**Which of the crystals that contain nitrogen has the minimum direct gap we want**

You wanted to know which of the 10 crystals that contain nitrogen has a minimum direct gap of 6.362 eV, within 0.100 eV. Since the minimum direct gap has to be calculated for one candidate at a time, I ran them one after another with HSE06@PBE in GPAW 26.7.0. For the structures, I took the ones previously relaxed with PBE. Below is a table of the candidates with their mean atomic mass, known in advance.

| candidate | structure | mean atomic mass (u) |
|---|---|---|
| YAl3N4 | Cm | 28.23 |
| AlGa2In3N6 | Cm | 49.58 |
| Al3GaIn2N6 | P31m | 38.70 |
| Ga4N3F3 | C2 | 37.79 |
| YGaInN3 | Imm2 | 52.58 |
| AlGaBN3 | C222_1 | 24.92 |
| InBN2 | P-4m2 | 38.41 |
| Zr3Si3N8 | P-6 | 33.57 |
| Si2N2O | Cmc2_1 | 20.04 |
| Al4Ga4P7N | Cm | 38.60 |

Since earlier results for crystals that contain nitrogen show that a higher mean atomic mass mostly comes with a smaller minimum direct gap, I let this guide the choice.

I started with YGaInN3, whose minimum direct gap came out at 1.490 eV. This was too low, which called for a lower mean atomic mass. I chose AlGaBN3 at 24.92 u, and the result was 4.706 eV. To bring the value up, the next candidate needed a lower mean atomic mass, so I took Si2N2O (20.04 u), which gave 6.397 eV. This is therefore the crystal the search was meant to find, reached after three runs.